We searched for the share of Au replaced by Li that brought the density of states near the Fermi level of MgAu (CsCl type) to 0.340 states/eV per atom, to within 0.007 states/eV per atom, using PBE calculations in CP2K 2026.2. All crystal structures had been relaxed beforehand using PBEsol. Only a fixed set of settings was available for the simulations: 0, 33.3, 66.7 and 100 %.

At 100 %, the starting point, the result was 0.414 states/eV per atom. An extreme setting opened the search and produced a value above the target. The next step therefore went the only way left, to 66.7 %, where the result was 0.340 states/eV per atom. That settled it. The result lay within the tolerance, and two runs had been enough.